**Minimum direct gap among films that contain lead**

To find which of 9 films that contain lead came to a minimum direct gap of 0.929 eV, within 0.060 eV, candidates were calculated singly in GPAW with PBEsol.

The mean nearest-neighbour distance of each candidate, known from earlier calculations, was as follows.

```
candidate	crystal structure	film	mean nearest-neighbour distance (Å)
Pb3Te2Se(110)	I4/mmm	9.5 Å	3.042
Sn2Pb3S5(010)	C2/m	8.8 Å	2.805
Pb2SeS(100)	P4/nmm	8.6 Å	2.781
Pb2TeS(110)	P4/mmm	12.6 Å	2.882
PbClF(100)	P4/nmm	8.1 Å	2.509
CdPb2S3(100)	Immm	4.0 Å	2.549
CdPbSe2(11-20)	R-3m	6.2 Å	2.711
Pb6SeS5(10-10)	P-3m1	3.6 Å	2.629
Cd2Pb3Te5(100)	C2/m	12.8 Å	2.909
```

The choice of candidates followed earlier results for films that contain lead, in which a larger mean nearest-neighbour distance mostly came with a smaller minimum direct gap.

First, Pb3Te2Se(110) was taken, giving a minimum direct gap of 0.608 eV.

Since the value fell short of the target, the next candidate was Cd2Pb3Te5(100), with a smaller mean nearest-neighbour distance of 2.909 Å. Its result was 0.956 eV.

As this crystal met the target of 0.929 eV, it was taken as the result of the search.